Question: which of 10 crystals that contain gallium has a band gap of 1.047 eV, within 0.050 eV? The band gap is calculated with PBEsol in Quantum ESPRESSO, one candidate at a time. The calculations used structures previously relaxed with PBE.

Candidates and their known mean atomic mass:

| candidate | mean atomic mass (u) |
|---|---|
| YGa2N3 (Cmcm) | 45.06 |
| Ga3BSb4N8 (Pm) | 51.19 |
| V3Ga (Pm-3n) | 55.64 |
| Ga2AsP (P3m1) | 61.34 |
| Ga2In3P5 (I-4m2) | 63.88 |
| Sc2GaN3 (P-3m1) | 33.61 |
| Al6GaAs6P (Imm2) | 50.87 |
| ScGaO3 (C2/m) | 32.54 |
| Al5Ga2As5P2 (R3m) | 50.78 |
| GaIn5N6 (Cm) | 60.66 |

In earlier results for crystals that contain gallium, mean atomic mass and band gap mostly move in opposite directions, with a higher mean atomic mass corresponding to a smaller band gap. Candidates are chosen accordingly.

Ga2In3P5 is taken first. Result: 0.607 eV. The value is below the target. The next candidate, GaIn5N6, has a lower mean atomic mass (60.66 u) and gives 0.000 eV. With GaIn5N6, the result moved away from the target instead of toward it. The mean atomic mass alone does not decide, and the search is continued. Since the result falls short of the target, the search turns to Al5Ga2As5P2, whose mean atomic mass is lower, at 50.78 u. Its result is 1.053 eV. This is within the tolerance of the target, so this crystal is the one sought.